From 13 crystals of three elements, a crystal is to be identified whose maximum zone-centre phonon frequency without LO shift is 380.1 cm⁻¹, within 10.0 cm⁻¹. The maximum zone-centre phonon frequency without LO shift is obtained one candidate at a time from PET-MAD-S 1.6 calculations in UPET 0.3.1. Earlier calculations provide the bulk modulus for every candidate, as shown below.

```
candidate  structure  bulk modulus (GPa)
TaIrSi2       Pmn2_1               213.1
TiTaSi2         Pmmm               147.4
HfSiSe        P4/nmm                83.5
Cs3K2Cl5      P4/mmm                19.2
HfNbAl6         C2/m               116.0
Zr2Nb3N5        R-3m               232.4
TaNbAs2         Imm2               155.1
Hf2Nb3N5        R-3m               231.4
Ta2CS       P6_3/mmc               192.1
NaSnP         P6_3mc                37.1
Li2AgF3     P6_3/mcm                65.0
YSc4N5          I4/m               178.9
Mg5Cd3S8        Cmm2                59.2
```

The choice is guided by earlier results for crystals of three elements: where the bulk modulus is higher, the maximum zone-centre phonon frequency without LO shift is mostly higher as well.

For TaNbAs2, the first candidate, the calculation gives 270.9 cm⁻¹. To raise the result, the search moves to a higher bulk modulus: TaIrSi2, with 213.1 GPa, gives 381.3 cm⁻¹. This crystal is therefore the one sought, and the search ends.